We look for the share of Zn replaced by Cd that brings the mean nearest-neighbour distance of MgZn4O5 (Cm) to 2.0309 Å. A deviation of 0.0040 Å is allowed. The method is SevenNet-l3i5, in SevenNet. The available settings are 0, 25, 50, 75 and 100 %, and no others.

Start at 25 %. The result is 2.0184 Å. This is below the target. With only one run, the direction is unclear. So we also run at 75 %. The result is 2.0662 Å. The target lies between the results at 25 % and 75 %. So the next run is at 50 %, between them. It gives 2.0401 Å. The results for 25 % and 50 % bracket 2.0309 Å. Both miss the tolerance. We report 50 % as the closest, with 2.0401 Å. A straight line through the two results gives about 39 % for the target.